## Finding a target effective electron mass within crystals that contain calcium

We search 15 crystals that contain calcium for one with an effective electron mass of 0.58 mₑ to within 0.01 mₑ. Candidates are calculated one after another using LDA in CP2K. Earlier calculations provide the band gap for every candidate. These values are collected below.

```
candidate             structure  band gap (eV)
CaMgAlAgS4                  I-4          2.051
Na2CaSe2                   Ibam          2.006
Ca4OF6                 P4_2/nmc          4.789
CaGeSnO5                   C2/c          2.929
CaMgSn2O6                    R3          2.867
Ca4Te3Se                  Pm-3m          1.365
Ca3AsI3                   Pm-3m          1.117
CaZnO2                    P-4m2          1.127
RbCaBr3        cubic perovskite          3.893
Ca3SbCl3                  Pm-3m          1.542
Ca3MgOF6                 Pmn2_1          4.672
Ca3SO6                   P2_1/m          3.518
Ca2SiGeSn2O10                C2          3.273
Ca2SbI                     R-3m          0.972
CaZnSeS                     R3m          1.513
```

The choice of the next candidate follows a tendency seen in earlier results for crystals that contain calcium, where a larger band gap mostly goes with a larger effective electron mass.

Starting with Ca2SiGeSn2O10, we obtain an effective electron mass of 0.38 mₑ. Because this is too low, the search moves to Ca4OF6, a crystal with a larger band gap of 4.789 eV. Its result is 0.58 mₑ. No further crystals need to be examined, since this one meets the target within the tolerance.